Which of 10 films that contain indium has a surface energy of 0.475 J/m², within 0.020 J/m²? The surface energy is calculated for one candidate at a time, with PBEsol in VASP.

The mean nearest-neighbour distance of every candidate is known from earlier calculations. Here they are.

```
candidate         crystal structure    film  mean nearest-neighbour distance (Å)
Ga2In3As2P3(010)               Imm2   6.1 Å                                2.474
GaInSb2(11-20)                 P3m1   6.7 Å                                2.687
LiInTe2(11-20)                 P3m1   9.0 Å                                2.702
GaIn4As4P(11-20)                R3m   8.4 Å                                2.536
AlGa3InAs5(010)                Imm2   8.1 Å                                2.459
CsInSe3(010)                 P2_1/c  11.8 Å                                2.708
InAuTe2(11-20)                 P3m1   9.1 Å                                2.727
Y2ScInN4(11-20)                R-3m   5.0 Å                                2.168
ScIn3(111)               Cu3Au type  10.3 Å                                3.069
In2CS(11-20)                    R3m   3.8 Å                                2.207
```

For films that contain indium, those with a larger mean nearest-neighbour distance mostly have a lower surface energy. This guides the choice.

First candidate: CsInSe3(010). Result: 0.116 J/m².

The result is below the target. We pick a crystal with a smaller mean nearest-neighbour distance. This is GaIn4As4P(11-20), at 2.536 Å. It gives 0.549 J/m².

Above the target. The next candidate, GaInSb2(11-20), has a larger mean nearest-neighbour distance of 2.687 Å. It gives 0.427 J/m².

Answer: none. After three runs, the wanted mean nearest-neighbour distance should fall between 2.536 Å and 2.687 Å. None of the remaining candidates has a mean nearest-neighbour distance in that interval. The nearest result was GaInSb2(11-20)'s, at 0.427 J/m².